Which pressure gives MgCd2S3 (P6_3mc) a density of 4.165 g/cm³, within 0.020 g/cm³? We address this with LDA calculations in CP2K 2026.2. Calculations are available only at 0, 1.5, 3, 4.5 and 6 GPa.

We begin with 0 GPa, which gives 4.018 g/cm³. The result to date is too low. The next step follows from the fact that pressure raises the density. Setting 3 GPa gives 4.200 g/cm³.

The values at 0 GPa and 3 GPa lie on either side of the target. A run at 1.5 GPa in between yields 4.112 g/cm³. The closest result, 4.200 g/cm³, comes from 3 GPa. It still lies outside the tolerance. The target of 4.165 g/cm³ lies between the results of the neighbouring settings 1.5 GPa and 3 GPa. A linear interpolation between them gives about 2.4 GPa. No setting therefore satisfies the target.